In this protocol the share of P replaced by As is varied until the transverse speed of sound of AlB2SbP2 (P3m1), calculated with PBEsol in the unnamed plane-wave code, matches 4.270 km/s within 0.040 km/s. The setup permits computations at 0, 25, 50, 75 and 100 %, and no further settings are included in the series.

The search opens with a run at 100 %, which gives 3.686 km/s. With the first run placed at the outermost setting and its result below the target, every remaining candidate lies on one side. The next step is 50 %, and it gives 3.990 km/s. From a straight line through the last two points, the target should lie at about 4 %. The closest setting that can be used is 0 %, which yields 4.391 km/s. Drawing a straight line through the two most recent results, we estimate that the target is reached near 15 %. We therefore run at 25 %, the closest available setting, and obtain 4.199 km/s. Between the neighbouring settings 0 % and 25 % the result passes the target of 4.270 km/s, but neither lies within the tolerance, so no setting is found. The nearest is 25 %, which gives 4.199 km/s. A linear interpolation between the two results reaches the target at roughly 16 %.